Using VASP 6.6.1 with r2SCAN, we searched for the share of Cl replaced by Br that brought the mean nearest-neighbour distance of MgCl2 (single layer) to 2.5875 Å, within a tolerance of 0.0090 Å. Only the settings 0, 25, 75 and 100 % were available for the calculations.

At 0 %, the initial run resulted in 2.4467 Å.

An extreme setting was used first, and its result was too low. This left settings on one side only. Of these, 75 % was calculated next, with a result of 2.5890 Å.

This value fell within the tolerance, so the search was concluded after two runs.